Finding the biaxial strain in the (010) plane that gives Si15Ge (Amm2) a target mean nearest-neighbour distance

The task is to find the biaxial strain in the (010) plane at which Si15Ge (Amm2) has a mean nearest-neighbour distance of 2.346 Å, to within 0.002 Å. The mean nearest-neighbour distance is calculated with PBEsol in GPAW 26.7.0. Calculations can only be carried out at the following settings: -2.4, -1.6, -0.8 and 0 %.

The search begins with a run at -2.4 %, which gives 2.325 Å.

The value so far is too low. Since stretching a crystal usually moves its atoms apart, the next setting to try is -0.8 %, which gives 2.347 Å.

The search is therefore complete after two runs, with the result within the tolerance.